# Tuning the pressure to reach a chosen lattice parameter c in Ru2SiGe (P2_1)

Take Ru2SiGe (P2_1). We change its pressure until the lattice parameter c is 4.7556 Å, within 0.0020 Å. The calculations are PBEsol, done in GPAW 26.7.0. There are runs at 0, 1.5, 3 and 4.5 GPa. Those are the only settings we can use.

The search begins at 1.5 GPa, which gives 4.7599 Å. The value came out too high. What we know is that pressure usually shortens the lattice parameters. So 4.5 GPa is the sensible next step. It gives 4.7387 Å. The runs at 1.5 GPa and 4.5 GPa enclose the target. So 3 GPa, lying between them, comes next. It gives 4.7491 Å. So no available setting meets the target of 4.7556 Å. The neighbours 1.5 GPa and 3 GPa bracket it. Both results miss the tolerance. The nearer one is 1.5 GPa, giving 4.7599 Å. A linear estimate puts the target at about 2.1 GPa.